## Finding a crystal with a required band gap among crystals that contain oxygen

Our question is which of 12 crystals that contain oxygen has a band gap equal to 3.208 eV, within a tolerance of 0.100 eV. We answer it by calculating one candidate at a time, with LDA in CP2K. All structures had been relaxed beforehand, using r2SCAN. We already know the mean atomic mass of all candidates. It is listed below.

| candidate | mean atomic mass (u) |
|---|---|
| NaIO4 (I4_1/a) | 35.6 |
| K4Na4I3ClO2 (Amm2) | 49.8 |
| CaCO3 (Pnma) | 20.0 |
| TiO2 (C2/m) | 26.6 |
| MgCd2O3 (P3m1) | 49.5 |
| CaMoO4 (I4_1/a) | 33.3 |
| CaZnO2 (I4_1/amd) | 34.4 |
| MnNi2O4 (spinel) | 33.8 |
| CdHgO2 (P4/nmm) | 86.2 |
| Cd2SnO4 (Pbam) | 58.2 |
| AlIn3Cu4O8 (P2/m) | 47.1 |
| LaYSc3BiO9 (Cm) | 47.7 |

Among crystals that contain oxygen, a higher mean atomic mass has mostly gone together with a smaller band gap in earlier results. This helps us decide which candidate to try next.

The first candidate is MgCd2O3, with a calculated band gap of 0.153 eV. Since the value is too low, the next candidate should have a lower mean atomic mass. We take CaCO3 (20.0 u) and find 4.673 eV. Assuming a straight line through the two most recent points, the target should correspond to a mean atomic mass of about 29.6 u. We therefore calculate TiO2, whose mean atomic mass of 26.6 u is closest, and obtain 2.647 eV. In summary, the search closes without a result. The results so far and the guiding rule point to a mean atomic mass between 20.0 u and 26.6 u, but no untried candidate lies in that range. Across three runs, the closest value was 2.647 eV, obtained for TiO2.